For CSO (R3m), the pressure was sought at which the lattice parameter a equalled 5.6842 Å to within 0.0400 Å. All runs used optPBE-vdW in VASP 6.6.1. Only the settings 0, 2, 4, 6 and 8 GPa were available for runs.

The search started at 4 GPa, which gave 5.5574 Å. The last result was too low. The next setting, 0 GPa, was chosen on the side indicated by the fact that pressure usually shortens the lattice parameters. It gave 6.1775 Å. A run at 2 GPa, between 0 GPa and 4 GPa, was made next because the target lay between their results. It gave 5.7632 Å. The search was closed with no setting inside the tolerance. Results for 2 GPa and 4 GPa, which were neighbours in the available set, lay on either side of 5.6842 Å. 2 GPa gave the closer value, 5.7632 Å. A straight-line fit between them reached the target at approximately 2.8 GPa.